## Locating a crystal with a given maximum zone-centre phonon frequency without LO shift among crystals of space group P-3m1

Which of 15 crystals of space group P-3m1 has a maximum zone-centre phonon frequency without LO shift of 287.34 cm⁻¹, within 10.00 cm⁻¹? This is found by calculations with PET-OMat-S in UPET 0.3.1, one candidate at a time. Values of bulk modulus from earlier calculations are available for all candidates. They are shown here.

```
candidate   bulk modulus (GPa)
Cs2MnCoI6                 9.20
MnPtTe2                  80.06
NbMo2                   225.79
Fe5NiTe6                 34.82
Zr4In2BO                 91.97
Zr7WN8                  235.86
CuPdSn2                  87.09
MnCo2CuGe2              148.15
La2O3                   113.47
Zr4NbCrN6               241.74
NiPtTe2                 102.98
FeCoNi2                 174.05
Zn2SnTe2Se               50.98
CrGeTe2                  52.69
NiAgSn2                  71.32
```

Among crystals of space group P-3m1, a higher bulk modulus has mostly been found together with a higher maximum zone-centre phonon frequency without LO shift. The choice of candidates is guided by this. First, Zr4NbCrN6 is calculated. The result is 522.07 cm⁻¹. The value is too high. The next candidate, NiPtTe2, has a lower bulk modulus (102.98 GPa). For it, 186.04 cm⁻¹ is obtained. A straight line through the last two results puts the target at a bulk modulus of about 144.81 GPa. Of the crystals left, MnCo2CuGe2 comes nearest, with 148.15 GPa. It gives 275.35 cm⁻¹. From a straight line through the last two results, about 154.21 GPa is expected for the bulk modulus. FeCoNi2 is nearest among those left, with 174.05 GPa. It gives 286.15 cm⁻¹. This is the crystal that was looked for, and the search ends.